## Matching a set change in volume per atom within point defects in crystals that contain niobium

The aim is to find, among 10 point defects in crystals that contain niobium, one with a change in volume per atom of -0.69 %, within 0.10 %. Candidates are calculated one by one with PBE+D3(BJ) in the unnamed plane-wave code.

The distance to the site's neighbours of each candidate is known from previous calculations:

```
candidate    crystal structure                      defect  mean distance to neighbours (Å)
NbWSeS3                   P3m1                      25% As                             2.56
NbW2MoSe8                 P3m1  Sb-doped, cell of 48 atoms                             2.68
NbMoSe2S2                P-6m2                      25% Cl                             2.54
NbSeS                       Pm                    8.33% Bi                             2.80
HfNbS4                   P-3m1  Ta-doped, cell of 24 atoms                             2.48
NbWTe2Se2                 P3m1  Ta-doped, cell of 24 atoms                             2.67
NbSbS4                   P-6m2  Br-doped, cell of 24 atoms                             2.95
Nb2SeS3                   P3m1                      25% Ta                             2.53
NbMo3S8                  P-6m2                     4.17% P                             2.42
TiNbW2Se4S4              P-6m2                      25% Sb                             2.91
```

For point defects in crystals that contain niobium, previous results link a larger distance to the site's neighbours to a larger change in volume per atom in most cases, which informs the next choice.

For Sb-doped NbW2MoSe8, the first candidate, the change in volume per atom comes out as 2.04 %. The value is above the target, so NbMo3S8 with 4.17% P comes next. Its distance to the site's neighbours, 2.42 Å, is smaller, and its result is -0.62 %. This is the crystal that was looked for, after two runs.